The search covers 13 crystals that contain germanium, and ends when a candidate with a minimum direct gap of 4.5 eV, within 0.1 eV, is found. Each r2SCAN calculation is done in GPAW.

For each candidate, the mean atomic mass is known in advance:

| candidate | structure | mean atomic mass (u) |
|---|---|---|
| Hf3Ge3N8 | C2 | 61.8 |
| Si5Ge7P16 | P1 | 40.9 |
| SiGe2 | Imm2 | 57.8 |
| Hf2WGeO8 | P2 | 61.8 |
| CdGe2SnN4 | Cm | 54.1 |
| YGe3H3O6 | R3m | 31.2 |
| Cs4GePb3Br12 | Im-3m | 109.2 |
| Ti3NiPt2Ge3 | I-4m2 | 90.0 |
| Si5GeN8 | I-4 | 23.2 |
| GeO2 | I-42d | 34.9 |
| GeClF | P4/nmm | 42.4 |
| LuTaSiGeO8 | I-4m2 | 48.7 |
| GeTe2O6 | P2_1/c | 47.1 |

The choice is guided by earlier results for crystals that contain germanium: in these, the minimum direct gap is mostly smaller where the mean atomic mass is higher.

The first candidate is YGe3H3O6, with a minimum direct gap of 2.5 eV.

Since this lies below the target, the next candidate is Si5GeN8, with a lower mean atomic mass of 23.2 u. It gives 4.5 eV.

The target is met by Si5GeN8, at 4.5 eV, after two runs.